My target is an in-plane stress of -3.731 GPa for Ti3GeC2 (P6_3/mmc), with a tolerance of 0.700 GPa. I vary the biaxial strain in the (0001) plane and calculate each setting with MACE-MPA-0 in MACE. For this question I am limited to the settings -1.5, -0.75, +0.75 and +1.5 %, and I cannot place runs between them.

At +0.75 % I get 3.123 GPa.

The value so far was too high. Since more stretching needs more tensile stress, I moved to -1.5 %, on the side this points to, and obtained -7.065 GPa.

A straight line through the last two runs reaches the target at about -0.76 %. The nearest available setting is -0.75 %, which gives -3.409 GPa.

This meets the target within the tolerance, so I concluded the search after three runs.

The following table gathers the runs discussed above, listed in the sequence in which I performed them.

| strain (%) | in-plane stress (GPa) |
|---|---|
| 0.75 | 3.123 |
| -1.5 | -7.065 |
| -0.75 | -3.409 |